Searching films with (110) faces for a given electron affinity

We search 11 films with (110) faces for an electron affinity of 1.715 eV, within 0.100 eV, calculating one candidate after another with PBEsol in Quantum ESPRESSO. The crystal structures were relaxed beforehand with PBE, a different method from the one used here. Earlier calculations give the band gap of each candidate. The table below lists them.

```
candidate       crystal structure                     film  band gap (eV)
InCuSe2(110)                I-42d                    6.2 Å           0.79
GeSiC2(110)                 I-42d         11.1 Å, H-capped           1.94
CsI(110)                CsCl type                   16.5 Å           3.29
ScB2N3(110)                  C2/m                    7.6 Å           2.14
LaNO4(110)               I4_1/amd                   10.0 Å           3.10
Ga3Sb2As(110)                   –  13 Å, As at the surface           0.37
MgSiN2(110)                 I-42d                    9.8 Å           2.57
MgZnO2(110)                P4/mmm                   10.7 Å           1.19
C(110)                    diamond         11.4 Å, H-capped           2.07
Cd5Te3Se2(110)                  –  12 Å, Se at the surface           0.92
GaSb(110)                       –  13 Å, Sb at the surface           0.37
```

For films with (110) faces, earlier results point to a pattern: when the band gap is larger, the electron affinity is mostly smaller. We choose candidates with that in mind. Starting with GaSb(110), we get 4.155 eV. Too high, which points to a larger band gap. MgSiN2(110), at 2.57 eV, gives 2.792 eV. Since that is too high, we choose CsI(110), with a larger band gap of 3.29 eV, and obtain 1.701 eV. So this crystal is the one we were looking for.